Locating a target mean nearest-neighbour distance for In3AsP2 (P3m1) by scanning the biaxial strain in the (0001) plane

At which biaxial strain in the (0001) plane does In3AsP2 (P3m1) attain a mean nearest-neighbour distance of 2.563 Å, within 0.001 Å? r2SCAN calculations in VASP address this. We considered exclusively the values -1.5, -1, -0.5 and 0 %.

Starting from 0 %, the result is 2.570 Å.

Because stretching a crystal usually moves its atoms apart, a result that is too high points to −1 % as the next setting. This run gives 2.563 Å. This lies within the tolerance of the target, so the search ends after two runs.